The minimum direct gap of crystals that contain beryllium: finding a match to a target

With PBE in VASP 6.6.1, the minimum direct gap of 16 crystals that contain beryllium is calculated in turn to find one within 0.200 eV of 3.293 eV. For each candidate, the formation energy is known from earlier calculations:

| candidate | formation energy (eV/atom) |
|---|---|
| LiBeBi (P4/nmm) | -0.0376 |
| ZnBeCd2Se4 (Pm) | -0.6062 |
| Mg2BeHg2Te5 (R3m) | -0.4184 |
| Sc3BePS4 (P-43m) | -1.3883 |
| Be2TeSe (P-4m2) | -0.5385 |
| BeS (zinc blende) | -1.0598 |
| MgBe3O4 (I-42m) | -2.6375 |
| YBe2N2Cl (P-6m2) | -0.9620 |
| BeF2 (P3_121) | -3.2607 |
| Be3CdS4 (P3m1) | -0.8335 |
| Be3HgO4 (Amm2) | -1.8440 |
| RbBe2BO3F2 (R32) | -2.8506 |
| Be2Cd2Te3Se (R3m) | -0.3976 |
| MgBe3O4 (Cm) | -2.6016 |
| MgBeSe4 (P2_1/c) | -0.5306 |
| LiBeAs (P4/nmm) | -0.4863 |

In earlier results for crystals that contain beryllium, formation energy and minimum direct gap mostly move in opposite directions, a higher formation energy coming with lower values of minimum direct gap. The next candidate is chosen accordingly. Calculated first, MgBe3O4 (I-42m) gives 5.686 eV. This is more than the target, which points toward a higher formation energy. Be3HgO4, with -1.8440 eV/atom, gives 1.222 eV. Too low. Moving to a lower formation energy, the next candidate is MgBe3O4 (Cm) (-2.6016 eV/atom), which yields 5.486 eV. No untried candidate has a formation energy between -2.6016 eV/atom and -1.8440 eV/atom, the range indicated by the results and the search rule. The search therefore ends without a hit. Of the crystals tried, Be3HgO4 came closest, at 1.222 eV.